Task: find the thickness of a hydrogen-capped film with (100) faces that gave SiSn (Pmma) an ionisation energy of 4.54 eV, to within 0.01 eV. The calculations were done with LDA in Quantum ESPRESSO. Calculations were limited to the settings 4.1, 8.3, 12.4 and 16.6 Å.

The first run, at 8.3 Å, gave 4.64 eV. Too high, but one run alone did not reveal which way to move. A run at 12.4 Å followed and gave 4.54 eV. With the result inside the tolerance around the target of 4.54 eV, the search finished after two runs.